Which of 14 crystals that contain selenium has a mean nearest-neighbour distance of 2.26 Å, to within 0.01 Å? To answer this, the mean nearest-neighbour distance is calculated for one candidate at a time, with MACE-MPA-0 in MACE. The table below gives the mean atomic mass of each candidate, which is known in advance.

```
candidate          mean atomic mass (u)
Bi3SbTe3Se3 (Cm)                    137
Cd5SeS4 (Imm2)                       77
TlNi2Se2 (I4/mmm)                    96
GaAgTeSe (Fmmm)                      96
Zn8SeS6O (F-43m)                     51
Mg5HgTeSe4S (Cm)                     66
GeTeSe4 (Cmmm)                       86
KInSeO (Pmm2)                        62
Cd4Te2SeS (Pm)                      102
Zn4TeSeS2 (Pmm2)                     67
ZnBeTeSe (R3m)                       70
NaLaHf2Se6 (Amm2)                    99
Zn2CdSe2S (Imm2)                     72
Zr4SeC2S (P-3m1)                     62
```

Among crystals that contain selenium, a higher mean atomic mass has mostly gone together with a larger mean nearest-neighbour distance in earlier results, and this is used to choose among the candidates. The first candidate is TlNi2Se2, whose mean nearest-neighbour distance comes out as 2.58 Å. The result is above the target. We therefore move to a lower mean atomic mass and take Zn8SeS6O (51 u), which gives 2.25 Å. This crystal meets the requirement, and the search is complete.